Problem: at which biaxial strain in the (0001) plane does the in-plane stress of Rh3Si2 (P-3m1) reach 3.3 GPa, within 0.6 GPa? We answer this with calculations using r2SCAN in VASP 6.6.1. Only the settings -2, -1, +1 and +2 % are available for the calculations.

A first calculation at -1 % yields -3.2 GPa. Physics helps here: more stretching needs more tensile stress. The current value is too low. So we move to +2 %. Its result is 6.6 GPa. A linear estimate from the last two runs gives about +1.0 %. The nearest setting we can use is +1 %. There the value is 3.3 GPa. That is close enough to 3.3 GPa. No further run is needed.